## Finding a crystal with a target volume per atom among crystals of three elements

Suppose we need a volume per atom of 13.66 Å³, within 0.60 Å³, and have 9 crystals of three elements to choose from. Using SevenNet-0 in SevenNet, we calculate the volume per atom of one candidate after another.

We already have the mean atomic mass for all of them, as listed below.

| candidate | mean atomic mass (u) |
|---|---|
| MgPd2Sn2 (P4/nmm) | 94.9 |
| AlAuTe2 (R3m) | 119.8 |
| NdAuPb (P-3m1) | 182.8 |
| Ru2AsP (Pmn2_1) | 77.0 |
| AlIn6As7 (I-4m2) | 88.6 |
| Cr2MoO9 (Cmmm) | 28.7 |
| ZrSiC2 (P3m1) | 35.8 |
| TiSnO4 (P312) | 38.4 |
| Cu3Ag3Sn2 (Pm) | 94.0 |

In earlier results for crystals of three elements, the volume per atom mostly rises with the mean atomic mass, so a higher mean atomic mass points to a larger volume per atom. This guides our choice.

1. The first candidate is AlAuTe2, with a volume per atom of 31.28 Å³.
2. That is too high, so the next crystal should have a lower mean atomic mass: Cr2MoO9, with 28.7 u. It gives 13.90 Å³.

This is the crystal we were looking for.